### Search for the share of Al replaced by Zn that gives Al (hcp) a target density of states near the Fermi level

At which share of Al replaced by Zn does the density of states near the Fermi level of Al (hcp) come to 0.360 states/eV per atom, within 0.007 states/eV per atom? Calculations with r2SCAN, run in VASP 6.6.1, are used to answer this. A separate PBEsol relaxation preceded these calculations. No settings other than 0, 25, 50, 75 and 100 % are available for runs.

A first run at 25 % gives 0.372 states/eV per atom. This is too high. With one run, the direction is not yet known, so a second run is made at 75 %, giving 0.289 states/eV per atom.

The results at 25 % and 75 % bracket the target. At 50 %, in between, 0.338 states/eV per atom is obtained. A target of 0.360 states/eV per atom falls between the results of the adjacent settings 25 % and 50 %. Both miss the tolerance. The best available is 25 %, at 0.372 states/eV per atom. The target is reached at about 34 % on a straight line between the two results.

All runs described above are listed below in the order in which they were made.

| share replaced (%) | DOS within 0.4 eV of the Fermi level (states/eV per atom) |
|---|---|
| 25 | 0.372 |
| 75 | 0.289 |
| 50 | 0.338 |